### Density of ScPO4 (I4_1/amd) as a function of biaxial strain in the (001) plane

At which biaxial strain in the (001) plane does the density of ScPO4 (I4_1/amd) reach 3.634 g/cm³, within 0.008 g/cm³? We answer this with PBE calculations in CP2K 2026.2. The accessible settings are restricted to -1, 0, +1 and +2 %.

A first calculation at +2 % yields 3.478 g/cm³.

The value is too low. Since stretching a crystal usually lowers its density, the next setting is +1 %, which gives 3.529 g/cm³.

Linear estimation puts the target at about −1.1 %. The nearest setting available is −1 %, giving 3.631 g/cm³.

This is within tolerance, and the search ends.